The question addressed here is what pressure gives CaCO3 (R-3c) a bulk modulus of 110.6 GPa, within 2.0 GPa. It is answered by a sequence of PBEsol calculations in VASP. Calculations are available only at the following settings: 0, 2.5, 5 and 7.5 GPa.

At 2.5 GPa, the initial calculation yields 92.9 GPa. As the result falls short of the target and the direction of change is not yet known, a further run follows at 0 GPa, giving 81.2 GPa. The change went the wrong way. The setting is therefore moved to the other side, to 5 GPa, where the result is 103.9 GPa. A straight line through the last two runs reaches the target at about 6.5 GPa. The nearest available setting is 7.5 GPa, which gives 114.5 GPa. Although the target of 110.6 GPa lies between the results for 5 GPa and 7.5 GPa, two adjacent settings, neither result is within the tolerance, and no further setting remains. Of the two, 7.5 GPa is closer, with 114.5 GPa. A linear estimate places the target at about 6.6 GPa.